## Picking a crystal by work function among films that contain silver

The goal is a work function of 4.23 eV, within 0.02 eV. There are 10 films that contain silver to choose from, and each is calculated with PBEsol in VASP 6.6.1 only when needed. Before starting, look at the mean nearest-neighbour distance of the candidates, which earlier calculations provide:

| candidate | crystal structure | film | mean nearest-neighbour distance (Å) |
|---|---|---|---|
| AlAg(11-20) | R-3m | 8.8 Å | 2.7159 |
| InAgSn(11-20) | P3m1 | 5.2 Å | 2.8201 |
| Al3Cu2Ag(100) | C2 | 6.8 Å | 2.6055 |
| CoAg2Sn(100) | P4/nmm | 8.2 Å | 2.6354 |
| Al4Ag(10-11) | R-3m | 7.5 Å | 2.6742 |
| Zr4CuAgPt2(110) | – | 9 Å, Ag at the surface | 2.7685 |
| InAgO2(10-10) | R-3m | 4.7 Å | 2.0362 |
| Ni2AgMo3(110) | – | 11 Å, Ag at the surface | 2.5452 |
| InAg2Sn(010) | P2_1/m | 4.9 Å | 2.8634 |
| Ni3Ag2Sn2(001) | C2/m | 14.9 Å | 2.5192 |

Earlier results for films that contain silver show that those with a larger mean nearest-neighbour distance mostly have a smaller work function, and this guides the choice.

As a first candidate, AlAg(11-20) gives 4.45 eV.

Since the result is too high, we pick a crystal with a larger mean nearest-neighbour distance, namely InAgSn(11-20) (2.8201 Å), and get 4.24 eV.

This crystal matches the target of 4.23 eV within the tolerance, so it is the one we were looking for.